The aim is to locate the pressure for which the Young's modulus of ReO3 (ReO3 type) comes to 357 GPa within 1 GPa, using PBEsol in VASP. Runs are only possible at 5, 10, 15 and 20 GPa, so the answer has to come from one of those settings.

The first run, at 5 GPa, gives 348 GPa. The first run used the setting at the very end of the range, and its result was too low, so the search continued with the settings on the only side left, beginning with 15 GPa. It gave 366 GPa. A linear estimate from the last two results points to roughly 10.0 GPa. Running at 10 GPa, the nearest setting to that, gives 358 GPa. That is within the tolerance of the target, so the search stops here.